Using PBEsol in VASP 6.6.1, we look for the pressure at which the volume per atom of W (bcc) equals 15.510 Å³ to within 0.030 Å³. Only the settings 0, 4, 8 and 12 GPa can be computed, and the search is restricted to these values.

We start at 12 GPa and obtain 15.180 Å³. The result so far is too low, and pressure lowers the volume per atom. On that basis the search continues with 4 GPa, which returns 15.519 Å³. Since this is within the tolerance, we stop here.